To determine the share of Ti replaced by Zr that gives TiO (P-62m) a density of 5.3 g/cm³ (within 0.1 g/cm³), I performed calculations with PBEsol in the unnamed code. Calculations are available only at the following settings: 0, 16.7, 50, 83.3 and 100 %.

A first calculation at 16.7 % yields 5.7 g/cm³. As the value is too high and its dependence on the setting is not yet known, I made a second run at 83.3 %. It gives 6.8 g/cm³. The last step went the wrong way, so I turned to 0 %, on the other side. This gives 5.3 g/cm³. This lies within the tolerance of the target, so I end the search here, after three runs.